## Finding the pressure that gives Ni2SiGe (Heusler) a chosen maximum zone-centre phonon frequency without LO shift

The question is which pressure gives Ni2SiGe (Heusler) a maximum zone-centre phonon frequency without LO shift of 241.7 cm⁻¹, with a tolerance of 3.0 cm⁻¹. Runs with MACE-MPA-0 in MACE 0.3.16 settle it. We can run the calculation only at 0, 4, 8 and 12 GPa.

We start the search at 12 GPa, which gives 266.8 cm⁻¹. With the first run at the outermost setting and its value too high, all remaining settings lie on a single side. The calculation therefore continues with 4 GPa, which yields 232.8 cm⁻¹.

The runs at 4 GPa and 12 GPa lie on either side of the target, so 8 GPa, between them, comes next. It returns 250.0 cm⁻¹. No available setting meets the target of 241.7 cm⁻¹. It lies between the results for the neighbouring settings 4 GPa and 8 GPa, but both miss the tolerance. The search reports 8 GPa as the closest, with 250.0 cm⁻¹, and a linear interpolation places the target at about 6.1 GPa.